# Identification of a crystal with the required formation energy among crystals that contain niobium

The search covers 12 crystals that contain niobium, with a target formation energy of -0.6506 eV/atom and a tolerance of 0.1000 eV/atom. Calculations are made with MACE-MPA-0 in MACE, one candidate at a time. For each candidate, the mean nearest-neighbour distance from previous calculations is shown in the table below.

| candidate | structure | mean nearest-neighbour distance (Å) |
|---|---|---|
| NbWC2 | Pmm2 | 2.212 |
| Ti2NbN3 | Cmcm | 2.109 |
| Nb3MoN4 | Pm-3m | 2.221 |
| ScNbAlGaSb2 | Cm | 2.793 |
| YNbBe2Si2 | P-3m1 | 2.381 |
| Sr2ZrNbO6 | I4/m | 2.178 |
| TiNb3O8 | Cmmm | 2.014 |
| ZrTaNbRu3 | P4mm | 2.735 |
| NaNb2AgO6 | R3 | 2.017 |
| NbV | Cmmm | 2.686 |
| LiZrNbCu | Pmm2 | 2.677 |
| NbIrRu2O8 | Imm2 | 1.993 |

In choosing among the candidates, use is made of the observation that, for crystals that contain niobium, a larger mean nearest-neighbour distance mostly goes with a higher formation energy. The search starts with TiNb3O8, for which -2.7472 eV/atom is obtained. Since the value is too low, LiZrNbCu is calculated next for its larger mean nearest-neighbour distance of 2.677 Å. The result is 0.1670 eV/atom. Since the value is too high, YNbBe2Si2 is calculated next for its smaller mean nearest-neighbour distance of 2.381 Å. The result is -0.5330 eV/atom. The result is too high. Nb3MoN4, whose mean nearest-neighbour distance is smaller at 2.221 Å, follows and gives -0.7120 eV/atom. The search among the crystals ends here, since this one fulfils the condition.